The aim is to find, among 12 crystals that contain ruthenium, a crystal whose net spin moment per atom is 0.10 μB to within 0.01 μB. Candidates were calculated one after another using BLYP in SIESTA 5.4.2. All calculations start from structures relaxed with PBEsol.

The following table lists the density of states near the Fermi level of each candidate, taken from earlier calculations.

\begin{tabular}{lrr}
\hline
candidate & structure & DOS within 0.2 eV of the Fermi level (states/eV per atom) \\
\hline
La2AlRuO6 & I4/m & 0.4 \\
CaZrRu2O6 & R32 & 0.5 \\
BaSrRu2O6 & Fm-3m & 0.5 \\
Co2NiRu & Cm & 1.4 \\
Al3CoPtRu & P4mm & 0.3 \\
CoIr2Ru2 & R3m & 1.1 \\
SrCaRu2O6 & Fm-3m & 0.5 \\
Zr2VRu3Si3 & Amm2 & 0.6 \\
SrRu2PbO6 & Fm-3m & 0.5 \\
LaScRuBiO6 & R3 & 0.4 \\
CoNiRu2 & P3m1 & 1.2 \\
NbCo3Cu3Ru & P-4m2 & 1.0 \\
\hline
\end{tabular}

Earlier results for crystals that contain ruthenium show that those with a higher density of states near the Fermi level mostly have a larger net spin moment per atom. This tendency guides the choice of the next candidate.

1. The first candidate is CaZrRu2O6, whose net spin moment per atom comes out as 0.20 μB.
2. To lower the result, a candidate with a lower density of states near the Fermi level is needed. Al3CoPtRu, at 0.3 states/eV per atom, gives 0.04 μB.
3. To raise the result, a candidate with a higher density of states near the Fermi level is needed. La2AlRuO6, at 0.4 states/eV per atom, gives 0.10 μB.

The result falls within the tolerance, so this crystal is the one that was looked for, and the search ends after three runs.